### Crystals of four elements: finding a match for a target density

Here we have 10 crystals of four elements, and we want the one whose density is 4.70 g/cm³, within 0.20 g/cm³. We'll compute density candidate by candidate with PBE in VASP. What we do know up front is the mean atomic mass of every candidate:

```json
[
  {"candidate": "Li4Mg8GaAg3", "structure": "Pm-3m", "mean atomic mass (u)": 38.5},
  {"candidate": "Ge2As2Te4S", "structure": "Cm", "mean atomic mass (u)": 93.1},
  {"candidate": "TiWCN", "structure": "R3m", "mean atomic mass (u)": 64.4},
  {"candidate": "In2AuPtGe2", "structure": "R-3m", "mean atomic mass (u)": 127.8},
  {"candidate": "Zr2HfTa3N6", "structure": "P-62m", "mean atomic mass (u)": 82.3},
  {"candidate": "BaZr2PbO6", "structure": "Cmmm", "mean atomic mass (u)": 62.3},
  {"candidate": "BaSrRu2O6", "structure": "Amm2", "mean atomic mass (u)": 52.3},
  {"candidate": "HfTaIn2Si2", "structure": "P-3m1", "mean atomic mass (u)": 107.5},
  {"candidate": "Cu2GeSbP", "structure": "P4mm", "mean atomic mass (u)": 70.5},
  {"candidate": "Al4Co2NiPt", "structure": "P4/mmm", "mean atomic mass (u)": 59.9}
]
```

For crystals of four elements, a higher mean atomic mass has mostly gone with a higher density in earlier results, so that's a useful guide here.

Our first calculation is for Zr2HfTa3N6, and it gives 12.10 g/cm³. The value being too high, the search turns to Li4Mg8GaAg3, which has a lower mean atomic mass (38.5 u). Its calculated value is 3.44 g/cm³. A linear estimate from the last two runs points to a mean atomic mass of around 44.9 u. So next is BaSrRu2O6, at 52.3 u, and the result is 6.71 g/cm³. If you put the results so far next to the rule that guided the search, the window for mean atomic mass is 38.5 u to 52.3 u. That's where the crystal we're after should be. The trouble is that none of the remaining candidates lands there. Our nearest result is for Li4Mg8GaAg3: 3.44 g/cm³.